Using PBE+D4 in CP2K, we calculate the mean nearest-neighbour distance of 8 crystals of space group R3m one at a time until we find one at 2.06 Å, within 0.03 Å.

For each candidate we already know the mean atomic mass, as shown below.

\begin{tabular}{lr}
\hline
candidate & mean atomic mass (u) \\
\hline
ZnCdTe2 & 108.2 \\
AlGaSbP & 62.4 \\
AlGaSbN & 58.1 \\
AlGaSbAs & 73.3 \\
BiSbSe3 & 113.5 \\
GaInO2 & 54.1 \\
ZnCdO2 & 52.4 \\
In2TeC & 92.3 \\
\hline
\end{tabular}

Within crystals of space group R3m, earlier results link a higher mean atomic mass to a larger mean nearest-neighbour distance in most cases. This relation shapes the choice of candidates. We started with BiSbSe3, which gives 2.88 Å. The target lies lower, so we went to a crystal with a lower mean atomic mass: ZnCdO2, at 52.4 u, which gives 2.04 Å. The result lies close enough to 2.06 Å, which makes this crystal the one we wanted. The search ended after two runs.